Which of the crystals that contain hafnium has the wanted minimum direct gap

Target: a minimum direct gap of 4.402 eV, within 0.200 eV. Candidates: 12 crystals that contain hafnium. Each is calculated in turn with PBEsol, using Quantum ESPRESSO 7.5. The formation energy of each candidate is known from earlier calculations and listed below.

```
candidate	formation energy (eV/atom)
Hf2CN4 (P-3m1)	-1.2519
Hf2SiGeO8 (I-4m2)	-2.9684
BaSrZrHfO6 (F-43m)	-3.4084
MgHfO3 (R3c)	-3.2762
Hf5GeN8 (F-43m)	-1.4785
HfSiO4 (C2/m)	-3.1166
HfSiGeSnO8 (I-4m2)	-2.4170
ZrHfO4 (Pban)	-3.5472
ZrHf3O8 (C222)	-3.5657
SrCaHf2O6 (Fm-3m)	-3.3636
HfGeO4 (Pmmn)	-2.4603
Ba2HfO4 (I4/mmm)	-3.2498
```

The choice uses a trend from earlier results for crystals that contain hafnium: where the formation energy is higher, the minimum direct gap is mostly smaller.

First candidate: Ba2HfO4, with 3.570 eV.

The result is below the target. A lower formation energy is needed, so ZrHf3O8 (-3.5657 eV/atom) comes next and gives 4.349 eV.

This crystal meets the target 4.402 eV, and the search ends.